The aim is to find the strain along [001] under uniaxial stress at which the volume per atom of SnP (rock salt) equals 21.392 Å³ to within 0.030 Å³. Calculations were performed with PET-MAD-S 1.6 in UPET 0.3.1. Within this data set, the setting takes the values 0, +1.5, +3 and +4.5 % only.

A first run was made at +3 %. It gives 21.787 Å³.
The result is too high. The side of the next step is fixed by the fact that stretching a crystal usually gives it more volume, and the run at +1.5 % gave 21.573 Å³.
The last two results, connected by a straight line, meet the target at about +0.2 %. At 0 %, the closest available setting, the result is 21.374 Å³.
The deviation from the target of 21.392 Å³ is within the tolerance, and the search ends after three runs.